At which strain along [110] under uniaxial stress does the density of TaAl3 (I4/mmm) reach 6.93 g/cm³, within 0.01 g/cm³? Calculations with PBEsol in the unnamed plane-wave code are used to answer this question. Within this study, a crystal can be computed at -2, -1, 0, +1 and +2 % only.

The search begins at −1 %, where the result is 7.03 g/cm³.

It is well established that stretching a crystal usually lowers its density. As the current result was too high, the setting 0 % was the sensible next choice, and it returned 6.98 g/cm³.

A linear estimate from the two most recent results points to roughly +1.0 %. The closest setting that can be used is +1 %, and it yields 6.93 g/cm³.

The result falls within the tolerance, which concludes the search.